We want the biaxial strain in its plane at which the electron affinity of HfS2 (single layer) comes to 4.979 eV, give or take 0.010 eV. Calculations with r2SCAN in GPAW 26.7.0 should tell us. The settings available for runs are -1.5, 0, +1.5 and +3 %, and only those.

At 0 %, the first result is 5.056 eV. Too high so far. One run is not enough to know which way to go, so a second one at +3 % follows, giving 4.915 eV. The straight line through the two most recent runs hits the target around +1.6 %. At +1.5 %, the nearest available setting, we get 4.985 eV. Close enough to the target of 4.979 eV, so we are done after three runs.